We want to find the pressure at which AlCo (CsCl type) has a density of 6.69 g/cm³, with a tolerance of 0.03 g/cm³. To do this, we run SevenNet-0 calculations in SevenNet at several settings. Only a fixed set of settings is available for the runs, namely 0, 5, 10, 15 and 20 GPa.

The first run, at 0 GPa, gives 6.13 g/cm³. The result so far is too low. Since pressure raises the density, the next setting should lie on the side that corrects this, so we ran 5 GPa, which gave 6.28 g/cm³.

The last two runs define a straight line, and it meets the target at about 18.7 GPa. Since 20 GPa is the nearest setting we can use, we run there and find 6.67 g/cm³. This meets the target within the tolerance, and the search stops here. All together, three runs were made.